Goal: among 11 crystals that contain lead, find one with a bulk modulus of 30.8 GPa (tolerance 5.0 GPa). Each candidate is calculated separately in the unnamed code at the PBE level.

Known mean nearest-neighbour distance values for the candidates, from earlier calculations:

| candidate | mean nearest-neighbour distance (Å) |
|---|---|
| InPb (R-3m) | 3.47 |
| Sr2MgNb2PbO9 (P-3m1) | 2.15 |
| HfPbO3 (cubic perovskite) | 2.26 |
| MgSnPb4Te6 (P-3m1) | 3.20 |
| HfTi2PbO6 (P4/mmm) | 2.10 |
| SrAg4PbO4 (C2) | 2.14 |
| Si2Ge3Pb (Cm) | 2.47 |
| CdSnPb4Te6 (P-3m1) | 3.21 |
| ZrTiPb2O6 (P4mm) | 2.04 |
| Pb4TeSe3 (R3m) | 3.03 |
| Si2Ge4SnPb (Cm) | 2.50 |

Earlier results for crystals that contain lead show that those with a larger mean nearest-neighbour distance mostly have a lower bulk modulus. This guides the choice.

For Si2Ge4SnPb, taken first, the bulk modulus is 52.7 GPa. The result is above target. Next comes Pb4TeSe3, whose mean nearest-neighbour distance is larger at 3.03 Å, and it gives 30.6 GPa. Close enough to 30.8 GPa, so this crystal is the answer. Stopped after two runs.